For SiO2 (rutile), the volume per atom is to be brought to 7.39 Å³, within 0.02 Å³, by choice of biaxial strain in the (001) plane. Each run is a calculation with BKS in LAMMPS. Admissible settings: -3.6, -2.4, -1.2 and 0 %. No intermediate values can be computed.

First run: -3.6 %, result 7.26 Å³. With the value too low, the next setting is chosen on the side indicated by physics: stretching a crystal usually gives it more volume. This gives -1.2 %, with the result 7.50 Å³. The linear estimate from the last two runs is about -2.3 %. The next run is at the nearest setting, -2.4 %, and gives 7.38 Å³. The tolerance is met, so no further run is needed.